Using LAMMPS with rigid-ion Morse, several runs were made to find the biaxial strain in the (001) plane at which ZrTiZn2O6 (C2/m) has a strain normal to the plane of −0.861 %, allowing a difference of 0.200 %. Only a fixed set of settings is available for the runs, namely -2, -1, +1 and +2 %.

The value at −2 %, the first setting tried, is 1.687 %. Because a crystal that is stretched in a plane usually gets thinner across it, and the value at this point is too high, it makes sense to move to +1 %. This run gave −0.832 %. Since this lies within the tolerance, no further runs are needed.